### Tuning the band gap of GaAlP2 (R3m) by pressure

At which pressure does the band gap of GaAlP2 (R3m) come to 1.51 eV, within 0.01 eV? Calculations with revPBE+D3(BJ) in CP2K are used to answer this. No runs can be made at settings other than 0, 1.5, 3 and 6 GPa.

The search begins at 0 GPa, which gives 1.63 eV. The first run used the setting at one end of the range. Its value was too high. Only settings on one side are left, so 3 GPa is next. It gives 1.57 eV. A straight line through the last two runs reaches the target at about 6.0 GPa. The nearest available setting is 6 GPa, which gives 1.51 eV. The result lies close enough to the target of 1.51 eV, so no further run is needed.